Setting the minimum direct gap of SrW2O6 (C2/m) by adjusting the thickness of a film with (010) faces

The target is a minimum direct gap of 2.02 eV for SrW2O6 (C2/m), with a tolerance of 0.07 eV, and the setting to be varied is the thickness of a film with (010) faces. The calculations are done with r2SCAN+rVV10 in the unnamed code. For this question, the available settings are 4.4, 8.8, 13.2 and 17.6 Å. Runs at any setting in between cannot be made.

Starting at 4.4 Å, the calculation returns 3.17 eV.

With the first run at an extreme setting and its value too high, all remaining choices lay on one side. Of these, 8.8 Å was taken next. Its result was 2.00 eV. With this result the target of 2.02 eV is met within the tolerance, and the search ends.